# Picking a crystal from films that contain aluminium by its ionisation energy

In this example we had 11 films that contain aluminium and wanted to find one with an ionisation energy of 5.8 eV, within 0.1 eV. We calculated the ionisation energy with RPBE in SIESTA 5.4.2, one candidate at a time. Before these calculations, the crystal structures had been relaxed with PBE.

For each candidate, the band gap was available from earlier calculations, and we gathered these values into the table below.

```
candidate	crystal structure	film	band gap (eV)
YAlO3(11-20)	R-3c	5.3 Å	4.119
AlGaS3(100)	C2/m	7.6 Å	1.355
AlGa4P5(100)	I-4m2	3.9 Å	2.059
AlCuSe2(110)	I-42d	10.0 Å	1.268
Sc2AlN3(001)	I4/mmm	19.6 Å	0.200
AlAs(11-20)	wurtzite	12.1 Å	1.666
Al5As4P(100)	Imm2	4.0 Å	2.111
AlB2P3(11-20)	P3m1	8.5 Å	0.514
GaAlP2(11-20)	R3m	5.8 Å	0.552
ScAlO3(001)	C2/m	12.8 Å	3.834
AlGaPN(11-20)	P3m1	8.9 Å	0.695
```

We used a trend seen in earlier results for films that contain aluminium: those with a larger band gap mostly had a higher ionisation energy. This guided which candidate we picked.

1. As the first candidate we took Sc2AlN3(001). The result was 2.7 eV.
2. The last value was too low, so we looked for a larger band gap. With 4.119 eV, YAlO3(11-20) fit, and it gave 6.0 eV.
3. Using a linear estimate from the last two results, we expected the target at a band gap of about 3.881 eV. Among the remaining candidates, ScAlO3(001) was nearest, at 3.834 eV. It gave 5.8 eV.

The value lay within the tolerance, so this crystal was the one, and the search was complete after three runs.